Worked exercise: finding the biaxial strain in the (010) plane that gives SiGeSn2O8 (Cmmm) a chosen minimum direct gap

Exercise: find the biaxial strain in the (010) plane for which the minimum direct gap of SiGeSn2O8 (Cmmm) equals 2.769 eV to within 0.020 eV. We use LAK, as implemented in VASP 6.6.1. The crystal structures were relaxed beforehand with PBEsol. Only the settings -1.5, -1, -0.5 and 0 % are available for the calculations.

We begin at 0 %. The result is 2.467 eV. A first result below the target at the outermost setting leaves only one direction open. The search therefore turns to -0.5 % and finds 2.612 eV.

A straight line through the last two runs reaches the target at about -1.04 %. The nearest available setting is -1 %. It gives 2.758 eV. The tolerance is met. The search took three runs.